To identify, among 10 crystals of space group Cc, a crystal with a bulk modulus of 204 GPa to within 6 GPa, PET-OMat-S calculations in UPET are carried out for one candidate after another. The table below lists the mean nearest-neighbour distance of each candidate, taken from calculations carried out previously.

| candidate | mean nearest-neighbour distance (Å) |
|---|---|
| CdSnAsP | 2.5905 |
| Ge2SiN4 | 1.7924 |
| Hf3MoN2 | 2.1886 |
| In3AsP2 | 2.5959 |
| PdPtSi2 | 2.4423 |
| PdPt3Si4 | 2.4358 |
| AlGa2As3 | 2.4845 |
| GaIn2AsP2 | 2.4733 |
| Ga2InAsP2 | 2.4396 |
| CdAg2SnTe3S | 2.6500 |

The choice is guided by earlier results for crystals of space group Cc, in which the bulk modulus is mostly lower where the mean nearest-neighbour distance is larger. The calculation for In3AsP2, the first candidate, yields 54 GPa. This is too low, so a crystal with a smaller mean nearest-neighbour distance is taken next: Hf3MoN2, whose mean nearest-neighbour distance is 2.1886 Å. It gives 202 GPa. This is the crystal that was sought, and the search ends after two runs.